Finding the strain along [1-100] under uniaxial stress that gives ScSbTeSe2 (R3m) a set volume per atom

We want the strain along [1-100] under uniaxial stress at which the volume per atom of ScSbTeSe2 (R3m) reaches 27.626 Å³, within 0.010 Å³. r2SCAN+rVV10 calculations in VASP answer this. Only a fixed set of settings is available: 0, +0.75, +1.5 and +2.25 %.

Run one uses 0 % and yields 27.356 Å³.

Our current result is too low. Because stretching a crystal usually gives it more volume, we choose +0.75 % next. That run gives 27.445 Å³.

Fit a straight line to the last two points. It predicts the target at about +2.28 %. At +2.25 %, the nearest setting, we obtain 27.620 Å³.

This lies within the tolerance of the target, so the search ends.

For reference, the table collects all runs in order.

| strain (%) | volume per atom (Å³) |
|---|---|
| 0 | 27.356 |
| 0.75 | 27.445 |
| 2.25 | 27.620 |